Which of 12 crystals of space group I4_1/amd has a maximum zone-centre phonon frequency without LO shift of 182 cm⁻¹, within 30 cm⁻¹? The maximum zone-centre phonon frequency without LO shift is calculated for one candidate at a time with LDA in CP2K.

The mean atomic mass of each candidate is listed below. These values are already known.

| candidate | mean atomic mass (u) |
|---|---|
| ScSbO4 | 38.5 |
| ZrO2 | 41.1 |
| Bi | 209.0 |
| ScNO4 | 20.5 |
| YPO4 | 30.6 |
| YScN2 | 40.5 |
| SnO2 | 50.2 |
| YGaN2 | 46.7 |
| TiO2 | 26.6 |
| Ge | 72.6 |
| Sn | 118.7 |
| Ti2N | 36.6 |

In crystals of space group I4_1/amd, mean atomic mass and maximum zone-centre phonon frequency without LO shift mostly move in opposite directions, according to earlier results. So a higher mean atomic mass points to a lower maximum zone-centre phonon frequency without LO shift. This guides the choice.

The first calculation, for ScSbO4, gives 812 cm⁻¹. Since this exceeds the target, the search moves to a higher mean atomic mass. Bi has 209.0 u and gives 77 cm⁻¹. The result lies below the target. Next is Sn, with a lower mean atomic mass of 118.7 u. It gives 130 cm⁻¹. That is too low. The next candidate has a lower mean atomic mass. It is Ge, at 72.6 u, and it gives 168 cm⁻¹. This crystal matches the target. The search ends after four runs.